For NbS (WC type), the lattice parameter a should be 3.3196 Å, within 0.0010 Å. Which share of S replaced by Se gives this? r2SCAN calculations in the unnamed code are used to find out. The available settings are 0, 3.7, 5.56 and 12.5 %, and no others.

The calculation at 3.7 % comes first. It gives 3.3057 Å. This is below the target. With only one run, the direction is unclear. So we also run at 0 %. The result is 3.3003 Å. From the last two runs, a straight line puts the target at about 13.2 %. The nearest setting is 12.5 %. There we get 3.3202 Å. Result: 12.5 % gives 3.3202 Å. This is close enough to 3.3196 Å. In total, three runs were made.